This search looks for the biaxial strain in the (0001) plane at which the mean nearest-neighbour distance of Mg2Zn3O5 (R3m) comes to 1.9913 Å, within 0.0010 Å. Each run uses PET-OMat-S in UPET. Only the values -2.4, -1.6, -0.8 and 0 % can be sampled in the calculations.

The search begins at 0 %, which gives 1.9977 Å.

The value is too high at this point. We moved to -0.8 %, since stretching a crystal usually moves its atoms apart. The new value is 1.9917 Å.

The result is within the tolerance, so the search stops. In total we made two runs.